A crystal with the wanted electron affinity among films that contain indium

Using LDA in GPAW, we calculate the electron affinity of 12 films that contain indium one by one until one reaches 3.96 eV within 0.02 eV. The structures used here had been relaxed with PBE.

Earlier calculations give the following band gap for the candidates:

| candidate | crystal structure | film | band gap (eV) |
|---|---|---|---|
| In6BiSb3As2(11-20) | – | 7 Å, As at the surface | 0.33 |
| In3SbP2(11-20) | P3m1 | 8.7 Å | 0.83 |
| GaInSb2(11-20) | R3m | 6.8 Å | 0.18 |
| GaInAsP(11-20) | P3m1 | 4.1 Å | 1.79 |
| In2AsP(11-20) | R3m | 8.6 Å | 0.96 |
| InBP2(11-20) | – | 7 Å, P at the surface | 0.54 |
| GaInAsN(11-20) | P3m1 | 7.4 Å | 0.33 |
| In2B2AsP3(11-20) | – | 7 Å, As at the surface | 0.44 |
| In2B2P3N(11-20) | – | 7 Å, N at the surface | 0.75 |
| GaInN2(010) | Pmc2_1 | 17.7 Å | 0.41 |
| InTe(101) | I4/mcm | 8.3 Å | 0.48 |
| AgInTe2(11-20) | R3m | 9.3 Å | 0.44 |

For films that contain indium, earlier results link a larger band gap mostly to a smaller electron affinity. The next candidate is chosen accordingly.

Starting with GaInAsN(11-20), we obtain an electron affinity of 4.54 eV. Too high. We move to a larger band gap and take In2AsP(11-20) (0.96 eV), which gives 4.23 eV. Since the value is too high, we pick GaInAsP(11-20), whose band gap is larger at 1.79 eV. The result is 3.96 eV. This crystal fits the target within tolerance, so the search stops here.